Target: a band gap on the k-point mesh of 2.93 eV, within 0.10 eV, among 12 crystals of space group Im-3m. Each candidate is calculated separately with PBE+U in VASP 6.6.1. Zero stands for any gap under 0.1 eV. The candidates and their volume per atom, taken from earlier calculations:

```
candidate    volume per atom (Å³)
K4Mn3ZnF12                  15.12
Cr3AsF12                    15.30
Cr3SbF12                    16.27
Gd4Co7Ge6                   16.23
Rb4MgMn3F12                 15.50
Fe3BiF12                    17.03
Gd4Ga12Co                   19.02
Gd3Ga2Ni6                   16.32
AlCo3F12                    13.63
Eu6Ag16C                    22.53
Cr3BiF12                    16.88
Gd3Ni6Pb2                   18.22
```

Earlier results for crystals of space group Im-3m show that those with a larger volume per atom mostly have a smaller band gap on the k-point mesh. This guides the choice of candidates. First, Fe3BiF12 is calculated, giving 2.58 eV. The value is below the target. The next candidate, Gd3Ga2Ni6, has a smaller volume per atom (16.32 Å³) and gives 0.00 eV. With Gd3Ga2Ni6, the result moved away from the target instead of toward it. The volume per atom alone does not decide, and the search is continued. Since the result falls short of the target, the search turns to K4Mn3ZnF12, whose volume per atom is smaller, at 15.12 Å³. Its result is 2.94 eV. With a deviation from 2.93 eV inside the tolerance, this crystal is the one sought.